The task is to find which of 12 crystals that contain indium has an elastic constant C11 of 58.94 GPa, within 10.00 GPa. We calculate the elastic constant C11 one candidate at a time with MACE-MPA-0+D3(BJ) in MACE. Earlier calculations give the mean nearest-neighbour distance of each candidate, as listed below.

```
candidate       structure  mean nearest-neighbour distance (Å)
Ga3InSe2S2           P3m1                                 2.45
ScAl2Ga2In3O12         R3                                 1.96
InGeTe3               R-3                                 2.65
GaInSb2              P3m1                                 2.70
GaInO3                R-3                                 1.99
InS              P6_3/mmc                                 2.53
AlGaIn3Sb5            R3m                                 2.72
LaIn2PO6            P-3m1                                 2.17
AlInO3                R32                                 1.97
GaIn3As2P2          P-4m2                                 2.53
Sr2InSbO6          P4/mmm                                 2.16
GaInSe2             P-3m1                                 2.57
```

Earlier results for crystals that contain indium show that a larger mean nearest-neighbour distance mostly goes with a lower elastic constant C11. This guides the choice of the next candidate. The first calculation, for Ga3InSe2S2, returns an elastic constant C11 of 85.45 GPa. That is too high, so the next candidate has a larger mean nearest-neighbour distance: InS, at 2.53 Å. It gives 84.44 GPa. To bring the value down, we pick a crystal with a larger mean nearest-neighbour distance, GaInSe2 at 2.57 Å. It gives 77.08 GPa. Above target. Next comes InGeTe3, with a larger mean nearest-neighbour distance (2.65 Å), and the result is 64.11 GPa. This crystal satisfies the target of 58.94 GPa within the tolerance, and the search closes after four runs.